## Tuning the mean nearest-neighbour distance of HfTiN (Cmmm) through the biaxial strain in the (010) plane

The aim is to find the biaxial strain in the (010) plane at which the mean nearest-neighbour distance of HfTiN (Cmmm) reaches 2.1035 Å within 0.0020 Å. Each run uses PET-OMat-S in UPET. Only the settings -3, -2, -1 and 0 % are available for calculation.

Run 1 is at 0 % and gives 2.1434 Å. The last result was too high. The relevant physical fact is that stretching a crystal usually moves its atoms apart. Accordingly, -2 % was chosen next. This run gave 2.1154 Å. The last two runs, joined by a straight line, point to about -2.9 %. The closest available setting, -3 %, gives 2.1022 Å. With 2.1022 Å, the run at -3 % meets the target of 2.1035 Å. The search used three runs.

The following table gives every run described above, in the order of execution.

| strain (%) | mean nearest-neighbour distance (Å) |
|---|---|
| 0 | 2.1434 |
| -2 | 2.1154 |
| -3 | 2.1022 |